Among 10 crystals that contain germanium, the target is a band gap of 2.87 eV to within 0.10 eV. Calculations use PBEsol+D3(BJ) in SIESTA and treat one candidate at a time. Before the property calculations, each structure was relaxed with PBEsol.

The mean atomic mass of each candidate, known beforehand, is listed here.

\begin{tabular}{lrr}
\hline
candidate & structure & mean atomic mass (u) \\
\hline
Na3AlGeSe & Ima2 & 41.26 \\
GeSnO4 & I4\_1md & 42.56 \\
Si3Ge3N8 & P-6 & 29.59 \\
In2SiGeO7 & Cm & 40.21 \\
SiGeO4 & Cmmm & 27.45 \\
Sr2Ge & Pnma & 82.62 \\
In2Ge2O7 & C2/m & 44.26 \\
Na2In2GeS6 & Cc & 49.15 \\
SiGeO4 & I4\_1md & 27.45 \\
Zn2GeSnO6 & R3 & 41.81 \\
\hline
\end{tabular}

Within crystals that contain germanium, earlier results link a higher mean atomic mass to a smaller band gap in most cases. Candidates are chosen with this in mind.

We start with Zn2GeSnO6: 1.41 eV.

To bring the value up, SiGeO4 (Cmmm) is chosen for its lower mean atomic mass of 27.45 u. It yields 2.87 eV.

The search therefore ends: this is the crystal sought.